**Strain along [100] under uniaxial stress as a means of setting the transverse strain of Ti2N (rutile)**

The question taken up next concerns Ti2N (rutile): which strain along [100] under uniaxial stress gives it a transverse strain of -0.9 %, to within 0.1 %? It is settled by calculations with MACE-MPA-0 in MACE. Calculations are available at -3, -1.5, +1.5 and +3 % and at no other settings.

A first calculation is made at -3 % and returns 0.9 %. It is known that a crystal that is stretched in one direction usually shrinks across it. Given a value that is too high, the search turns to +1.5 %, where the result is -0.5 %. A straight line through the last two runs reaches the target at about +2.8 %. The nearest available setting is +3 %, which gives -0.9 %. This lies within the tolerance of the target, and the search ends after three runs.